Tuning the birefringence of BeSe (zinc blende) by strain along [111] under uniaxial stress

Target: a birefringence of -0.0181 for BeSe (zinc blende), within 0.0010. I vary the strain along [111] under uniaxial stress and calculate with PBE+D3(BJ), using VASP 6.6.1. Runs are possible at -3.6, -2.4, -1.2 and 0 % only.

Starting point -1.2 %. Result: -0.0097. Too high, direction unknown. I try -2.4 % and get -0.0187. This result is within the tolerance, so no further runs are needed. If interpolated between runs, -0.0181 falls at about -2.32 %.